We now ask at which biaxial strain in the (001) plane the minimum direct gap of Ta3NbO10 (Pm) reaches 2.802 eV, to within 0.007 eV, and we answer this with calculations using PBE in SIESTA 5.4.2. The crystal structures used here had been relaxed beforehand with LDA. Here the choice is limited: a run can be performed at 0, +1.2, +2.4 and +3.6 %, and at no other setting.

Starting at +3.6 %, we obtain 2.654 eV.

A value that is too low at an end of the range tells us which way to go, since settings exist on one side only. The next step is +2.4 %, and this run gives 2.690 eV.

The last step went in the right direction but not far enough, so we move further on, to 0 %. It gives 2.800 eV.

That falls within the tolerance, so no further runs are needed, and the search is complete after three runs.

All of the runs described above appear in the table below, which keeps them in the order in which they were made.

```
strain (%)	minimum direct gap (eV)
3.6	2.654
2.4	2.690
0	2.800
```